## Biaxial strain in the (0001) plane required for a target minimum direct gap in Mo2TeSe3 (P3m1)

The target is a minimum direct gap of 1.719 eV for Mo2TeSe3 (P3m1), within 0.010 eV, and the setting to be found is the biaxial strain in the (0001) plane. All runs use HSE06@PBE in GPAW 26.7.0. The crystal structures had been relaxed with rev-vdW-DF2 before these calculations were run. Runs are possible at -0.8, 0, +0.8 and +1.6 % and at no other setting.

We start at 0 %, which gives 1.621 eV. Since the result is too low and the direction is not known from a single run, we try +0.8 %. This gives 1.525 eV. Drawing a straight line through the last two results gives about -0.82 % for the target. The closest setting that can be run is -0.8 %. It gives 1.717 eV. The value falls within the tolerance of the target, which completes the search in three runs.